Candidates are 13 films with (11-20) faces. Want electron affinity at 3.859 eV, within 0.100 eV. PBE in CP2K 2026.2, one at a time. Each candidate already has a calculated band gap. The values are below.

<table>
<tr><th>candidate</th><th>crystal structure</th><th>film</th><th>band gap (eV)</th></tr>
<tr><td>Si2GeSnC2(11-20)</td><td>P3m1</td><td>3.5 Å</td><td>0.56</td></tr>
<tr><td>Al3In2Sb5(11-20)</td><td>R3m</td><td>4.5 Å</td><td>1.32</td></tr>
<tr><td>Y2SO2(11-20)</td><td>P-3m1</td><td>5.7 Å</td><td>2.04</td></tr>
<tr><td>CdHgS2(11-20)</td><td>R3m</td><td>10.5 Å</td><td>0.98</td></tr>
<tr><td>ScInN2(11-20)</td><td>R-3m</td><td>6.6 Å</td><td>0.37</td></tr>
<tr><td>MgZn2CdO4(11-20)</td><td>P3m1</td><td>6.7 Å</td><td>1.26</td></tr>
<tr><td>Si3Ge2Sn2C3(11-20)</td><td>R3m</td><td>3.6 Å</td><td>0.74</td></tr>
<tr><td>YBiO3(11-20)</td><td>P3m1</td><td>5.6 Å</td><td>2.27</td></tr>
<tr><td>ZnCdSeS(11-20)</td><td>R3m</td><td>6.1 Å</td><td>1.80</td></tr>
<tr><td>SrSb2O6(11-20)</td><td>P-31m</td><td>10.7 Å</td><td>1.86</td></tr>
<tr><td>KYS2(11-20)</td><td>R-3m</td><td>10.1 Å</td><td>2.02</td></tr>
<tr><td>ScAlN2(11-20)</td><td>R3m</td><td>9.8 Å</td><td>2.00</td></tr>
<tr><td>MgPbSeS(11-20)</td><td>R3m</td><td>4.0 Å</td><td>2.50</td></tr>
</table>

For films with (11-20) faces, a larger band gap mostly goes with a smaller electron affinity. That is from earlier results. We use it to pick the next candidate. First calculation, CdHgS2(11-20): 4.772 eV. The value is too high. With a larger band gap of 1.32 eV, Al3In2Sb5(11-20) is next and gives 3.810 eV. So this crystal meets the target of 3.859 eV. Search finished after two runs.